# The minimum direct gap of crystals that contain sulfur: a screening study

Calculations with LDA in PySCF are made one candidate at a time to find which of 11 crystals that contain sulfur has a minimum direct gap of 2.3 eV, within 0.1 eV. Structural relaxation preceded these calculations and was carried out with r2SCAN. The candidates and their known mean atomic mass are as follows.

| candidate | mean atomic mass (u) |
|---|---|
| GaTlS2 (I4/mcm) | 84.6 |
| Pb3Se2S (Immm) | 135.3 |
| CdCu2GeS4 (Pmn2_1) | 55.0 |
| Pb5SeS4 (C2/m) | 124.3 |
| AlAuS2 (P6_3/mmc) | 72.0 |
| RuS2 (Pa-3) | 55.1 |
| AlAgS2 (P6_3/mmc) | 49.7 |
| CdPbS2 (P3m1) | 95.9 |
| ZnS (P6_3mc) | 48.7 |
| LiAlS2 (P6_3/mmc) | 24.5 |
| AlCuS2 (P6_3/mmc) | 38.7 |

In earlier results for crystals that contain sulfur, the minimum direct gap is mostly smaller when the mean atomic mass is higher. This relation is used to select the next candidate. The search starts with AlAgS2, which gives 1.7 eV. This is below the target, so the next candidate has a lower mean atomic mass: LiAlS2, with a mean atomic mass of 24.5 u. It gives 2.2 eV. This crystal therefore meets the criterion, and the search stops after two runs.